BaSrZr2O6 (P4/mmm) and pressure: a step-by-step search for a wanted lattice parameter a

Our question is at what pressure the lattice parameter a of BaSrZr2O6 (P4/mmm) reaches 4.182 Å, allowing a tolerance of 0.003 Å. To answer it, we run calculations with PBE in Quantum ESPRESSO 7.5. Only 0, 2, 4, 6 and 8 GPa are available as settings for the runs, and any answer must be chosen from among them.

We begin with a first run at 6 GPa, which gives 4.151 Å. With a value that is too low, we can use what physics tells us to pick the next setting. In this case pressure usually shortens the lattice parameters, which points toward 2 GPa, and that setting gives 4.184 Å. The result lies within the tolerance, which means the search is finished. Reaching 4.182 Å took two runs.